To find which of 15 crystals of space group C2 reaches an effective hole mass of 2.522 mₑ within 0.100 mₑ, the candidates are calculated in turn with PBE in Quantum ESPRESSO. The following table gives the minimum direct gap of the candidates, as obtained in earlier calculations.

| candidate | minimum direct gap (eV) |
|---|---|
| K2Hg3Ge2Se8 | 1.39 |
| Zn2Ge2AsP3 | 0.87 |
| K6TaNbSe16 | 0.74 |
| YInSi2O7 | 3.55 |
| Al2B3P5 | 1.67 |
| K2Hg3Ge2Te8 | 0.67 |
| Al2B3As5 | 1.62 |
| MgHfSi2O7 | 4.96 |
| Al2B3Sb5 | 1.30 |
| AlInN2O8 | 3.37 |
| SiGe3S8 | 2.01 |
| Si3CO8 | 5.85 |
| Si3Ge2O10 | 4.43 |
| LaLuTa2O8 | 4.21 |
| Sc4AlInN6 | 1.75 |

The choice of candidates is guided by earlier results for crystals of space group C2: there, a larger minimum direct gap mostly comes with a larger effective hole mass.

The first candidate is Zn2Ge2AsP3, with a calculated effective hole mass of 0.155 mₑ.

The last result falls short of the target, so Si3Ge2O10 is calculated next, with a larger minimum direct gap of 4.43 eV. It gives 2.354 mₑ.

The last two results, joined by a straight line, meet the target at a minimum direct gap of about 4.70 eV. Of the remaining crystals, MgHfSi2O7 (4.96 eV) is closest. It gives 2.584 mₑ.

With 2.584 mₑ, MgHfSi2O7 meets the target, and no further candidates need to be calculated.